Among 15 crystals that contain germanium, the search looks for an effective hole mass of 1.19 mₑ, allowing 0.07 mₑ. Each candidate is calculated separately with r2SCAN in the unnamed plane-wave code. Previous calculations provide the following band gap for the candidates.

```
candidate     structure  band gap (eV)
La3Ge2N3O4        I-4m2           0.93
Cd2SiGeAs2P2         C2           1.18
Zr2NiPtGe2        P-4m2           0.59
MoGeH2O6            R-3           1.80
ZnAg2GeTe4          I-4           0.41
Si4GeC5            P3m1           1.81
Si7Ge              Pmm2           0.72
Zn4SiGe3N8           P1           2.43
Zr2GeSnO8         I-42m           3.19
Ge3Se4O2             P1           1.66
Ge2Sn3O10          Cmmm           1.82
TiGeN2O              Cc           2.97
HfSiGe2O8            Pm           2.52
Si3Ge4SnC8         Fmm2           1.89
Ca3GeS             Pnma           0.93
```

The search is guided by earlier results for crystals that contain germanium, in which a larger band gap mostly came with a larger effective hole mass. The calculation for Cd2SiGeAs2P2 comes first and yields 0.20 mₑ. Too low. A crystal with a larger band gap is chosen, Zn4SiGe3N8 (2.43 eV), and gives 1.24 mₑ. This matches 1.19 mₑ within the tolerance. The search ends here.